Looking through films that contain molybdenum for a given electron affinity

Which of 10 films that contain molybdenum has an electron affinity of 1.5 eV, within 0.1 eV? To find out, the electron affinity is calculated with r2SCAN in the unnamed plane-wave code for one candidate at a time. For each candidate, the mean nearest-neighbour distance is already known from earlier calculations, and we list it below.

```
candidate,crystal structure,film,mean nearest-neighbour distance (Å)
NiMoO4(110),Cmcm,4.7 Å,1.83
BaMo3Te3(0001),P6_3/m,4.6 Å,2.74
BaMoO4(001),I4_1/a,6.3 Å,1.93
CaMoO4(101),I4_1/a,9.5 Å,1.86
ZnMoN2(11-20),P6_3/mmc,4.3 Å,1.88
MoPbO4(001),I4_1/a,9.0 Å,1.90
ZrMoN2(11-20),P-6m2,4.5 Å,2.06
Cs2TlMoF6(110),Fm-3m,6.8 Å,2.27
NaMoO2(11-20),R-3m,5.6 Å,2.05
ZnMoO4(001),P2/c,4.9 Å,1.79
```

For films that contain molybdenum, earlier results indicate that the electron affinity is mostly smaller where the mean nearest-neighbour distance is larger. The choice of candidates follows this trend.

We begin with MoPbO4(001), whose electron affinity comes out at 4.3 eV.

This is too high, so the next candidate should have a larger mean nearest-neighbour distance. We take Cs2TlMoF6(110), with a mean nearest-neighbour distance of 2.27 Å, and obtain 1.5 eV.

This crystal therefore meets the target of 1.5 eV within the tolerance, and the search ends after two runs.